Our question is at what pressure the mean nearest-neighbour distance of SnO2 (rutile) reaches 1.9993 Å, allowing a tolerance of 0.0020 Å. To answer it, we run calculations with rigid-ion Morse in LAMMPS 22 Jul 2025. Only 0, 4, 8 and 12 GPa are available as settings for the runs, and any answer must be chosen from among them.

We begin with a first run at 0 GPa, which gives 2.0393 Å. Because the current value is too high, we need to push it the other way. Here a basic physical fact helps: pressure usually brings the atoms closer together. Following it, we choose 4 GPa and obtain 2.0246 Å.

Using a straight line through the last two points, we estimate that the target lies at about 10.9 GPa. The run at 12 GPa, the nearest available setting, yields 1.9987 Å. That result is close enough to the target, 1.9993 Å, and the search ends after three runs.